This entry records a search among 12 crystals that contain oxygen for one with a density of 7.50 g/cm³, within 0.10 g/cm³. Candidates are calculated one after another with PET-MAD-S 1.6, using UPET.

The candidates are listed below with their mean atomic mass, which is already known.

```
candidate   structure  mean atomic mass (u)
YBi2ClO4       P4/mmm                    76
SrMoO3         I4/mcm                    46
Ca2FeMoO6      P2_1/c                    33
CrPb2O5          C2/m                    68
TiMoBi2O8          C2                    57
NaSbO3            R-3                    39
Sr2InCu3O7       Pmmm                    46
TeO3             R-3c                    44
HfWO5            Pmm2                    63
MoSeO6           Cmmm                    34
Sr2TiO4        I4/mmm                    41
Sr3W2O9          R-3c                    55
```

For crystals that contain oxygen, previous results suggest that the density is mostly higher when the mean atomic mass is higher, and the candidates are chosen with this in mind.

The first calculation, for TeO3, gives a density of 6.31 g/cm³. Too low, so TiMoBi2O8 is chosen next for its higher mean atomic mass of 57 u. Its result is 7.30 g/cm³. The last two results, joined by a straight line, reach the target at a mean atomic mass of approximately 60 u. The next candidate is therefore HfWO5 (63 u), giving 7.44 g/cm³. That matches the target of 7.50 g/cm³, and the search stops after three runs.